Using PBEsol in the unnamed code, candidates from 10 crystals that contain lead are calculated in turn to find a transverse speed of sound of 2.68 km/s, within 0.05 km/s.

Earlier calculations give the mean nearest-neighbour distance of every candidate:

```
candidate	structure	mean nearest-neighbour distance (Å)
Ca3La3CdPb	R-3m	3.4765
SrHf2PbO6	Imm2	2.1668
SrPb3O4	Pm-3m	2.5821
Nb3SnPb2O9	P-3m1	2.1800
SnPb3Te4	C2/m	3.1777
Ge2SnPbSe4	P4/mmm	2.9135
NaLi3PbO4	P-1	1.9886
Ba2TiPbO6	Fm-3m	2.1688
CdPb3Te2Se2	R3m	3.0238
Fe2CoPb	F-43m	2.5997
```

In crystals that contain lead, mean nearest-neighbour distance is a useful guide, since earlier results mostly pair a larger mean nearest-neighbour distance with a lower transverse speed of sound.

1. The search begins with Nb3SnPb2O9, whose transverse speed of sound is 2.11 km/s.
2. That is below the target, so the next candidate should have a smaller mean nearest-neighbour distance: NaLi3PbO4, whose mean nearest-neighbour distance is 1.9886 Å. It gives 2.69 km/s.

This is the crystal sought, and the search ends.